This search concerns 14 crystals that contain germanium, of which one with a longitudinal speed of sound within 0.20 km/s of 5.90 km/s is to be found. Each candidate is evaluated separately in UPET with PET-OMat-S. For guidance, the mean atomic mass of every candidate, known in advance, is tabulated below.

```
candidate            mean atomic mass (u)
Ta3Si5Ge (Cm)                       83.99
W2MoSi4Ge2 (Fmm2)                   80.14
CrCuGe2O6 (R3)                      35.68
Co5Ni3SiGe3 (P3m1)                  59.73
Ti3Pt3Si2Ge (P-62m)                 95.29
CsGeI2Cl (Pmmm)                     98.96
Si8Ge3C5 (Cm)                       31.41
Si4Ge5Sn (R3m)                      59.42
HfSi3Ge2N8 (Cm)                     37.15
CoPd3Si3Ge (Pm)                     66.88
Co3SiGe (P3m1)                      55.50
CoPdGe (P4/nmm)                     79.33
SiGe2Sn3C2 (Cmm2)                   69.19
SiGeSn2 (P3m1)                      84.53
```

In earlier results for crystals that contain germanium, the mean atomic mass and the longitudinal speed of sound mostly move in opposite directions: a higher mean atomic mass goes with a lower longitudinal speed of sound. This trend is used in selecting the next candidate.

A first calculation for CsGeI2Cl gave a longitudinal speed of sound of 2.64 km/s.

Being below the target, the result points to a lower mean atomic mass. For Co3SiGe (mean atomic mass 55.50 u), the calculation gave 5.86 km/s.

This is within the tolerance of the target, so this crystal is the one sought, and the search was ended after two runs.